Matching a target maximum zone-centre phonon frequency without LO shift within a set of crystals that contain sulfur

The aim of this numerical experiment is to find, among 11 crystals that contain sulfur, one whose maximum zone-centre phonon frequency without LO shift is 568 cm⁻¹ within 10 cm⁻¹. The maximum zone-centre phonon frequency without LO shift is calculated with PBEsol in VASP, one candidate at a time.

For each candidate, the mean nearest-neighbour distance is already known from previous calculations, as the table shows.

```
candidate   structure  mean nearest-neighbour distance (Å)
Ag8SO3          P-42m                               2.0622
CuSiAsS           R3m                               2.2167
PbS2           rutile                               2.6358
Ge2SeS           R-3m                               2.7060
MgSn2SeS2      I4/mmm                               2.6914
HfZnCu2S4         I-4                               2.3019
Ba2MgSO6        Fm-3m                               1.9691
KLiS2            P3m1                               2.5498
MgPb2SeS2       P-3m1                               2.8312
BeSnSeS          P3m1                               2.3622
Zn2Hg2TeS3       P3m1                               2.4436
```

The choice of candidate follows a trend seen in earlier results for crystals that contain sulfur: where the mean nearest-neighbour distance is larger, the maximum zone-centre phonon frequency without LO shift is mostly lower.

The calculation for Ge2SeS, the first candidate, yields 198 cm⁻¹. To raise the value toward the target, a crystal with a smaller mean nearest-neighbour distance is chosen next: Ba2MgSO6, at 1.9691 Å, which gives 679 cm⁻¹. The straight line through the last two results hits the target near 2.1392 Å in mean nearest-neighbour distance. Of the crystals left, Ag8SO3 is nearest, with 2.0622 Å. It comes out at 562 cm⁻¹. The crystal therefore matches the target within the tolerance and is the one the search was looking for.